Screening crystals that contain tin to match a target band gap

Which of 12 crystals that contain tin had a band gap of 0.455 eV, within 0.100 eV? To find out, we calculated the band gap of one candidate at a time, using SCAN in VASP. All structures had been relaxed with PBEsol before we ran the calculations described here.

We already had the mean atomic mass of all candidates, as shown in the table below.

```
candidate          structure  mean atomic mass (u)
Ba2ZrSnO6               I4/m                    58
KSn2BiO6              P4/mmm                    58
Ge2SnO6                 C222                    40
SrSnCO                  P3m1                    59
SnO2                    Pbcn                    50
CdSn2TeSe2              Imm2                   106
ZrHf2Sn3N8              C2/m                    65
AuPtSn8                 C222                   134
Si5Ge2Sn                  Cm                    51
CsSnF3      cubic perovskite                    62
Mn4Sn2CN               P-3m1                    60
ZrSnS4                  Cmmm                    56
```

We used a trend seen in earlier results for crystals that contain tin: those with a higher mean atomic mass mostly had a smaller band gap. This guided which candidate we picked.

We began with ZrSnS4 and obtained a band gap of 0.000 eV.

Since the value was too low, the next candidate needed a lower mean atomic mass. We took Si5Ge2Sn (51 u), which gave 0.523 eV.

With 0.523 eV, Si5Ge2Sn reached the target, so we stopped after two runs.